### Searching among cadmium-doped crystals for a given substitution energy

In this exercise, the substitution energy of 12 cadmium-doped crystals is calculated candidate by candidate with PBEsol in the unnamed plane-wave code, until one is found at 1.01 eV within 0.20 eV. Earlier calculations provide the distance to the site's neighbours for every candidate. These values are collected below.

```
candidate	crystal structure	defect	mean distance to neighbours (Å)
Ga3AlAs4	Pm-3m	Cd-doped, cell of 32 atoms	2.77
ScGaCu2O4	P-3m1	Cd-doped, cell of 32 atoms	2.23
In2Ag	I4/mcm	Cd-doped, cell of 24 atoms	2.97
Sc6In2O	Fm-3m	Cd-doped, cell of 36 atoms	3.14
In2Si2O7	Fd-3m	Cd-doped, cell of 44 atoms	2.11
GaInSe2	–	Cd-doped, sheet, cell of 36 atoms	2.60
GaPt5P	P4/mmm	Cd-doped, cell of 28 atoms	2.83
MgGaInO4	R3m	Cd-doped, cell of 28 atoms	2.26
LiMg7	P-6m2	Cd-doped, +0.5% biaxial strain in the (0001) plane, cell of 24 atoms	3.14
Al7Si	P4/mmm	Cd-doped, cell of 64 atoms	2.88
YScGaN3	P3m1	Cd-doped, cell of 24 atoms	2.35
Ti2O3	R-3c	Cd-doped, cell of 40 atoms	2.24
```

For cadmium-doped crystals, earlier results indicate that the substitution energy is mostly lower where the distance to the site's neighbours is larger. The choice of candidate is guided accordingly.

1. The search starts at Cd-doped GaPt5P, whose calculated substitution energy is 0.64 eV.
2. Too low a value calls for a smaller distance to the site's neighbours. The next candidate is Cd-doped Ga3AlAs4, at 2.77 Å, and it yields 0.63 eV.
3. Contrary to the guide, the value for Cd-doped Ga3AlAs4 departs from the target. The distance to the site's neighbours does not account for everything, and the search is continued. As the result is too low, we proceed to Cd-doped GaInSe2, whose distance to the site's neighbours of 2.60 Å is smaller. The calculation gives 1.13 eV.

The result matches the target of 1.01 eV within the tolerance, so this is the crystal we were looking for.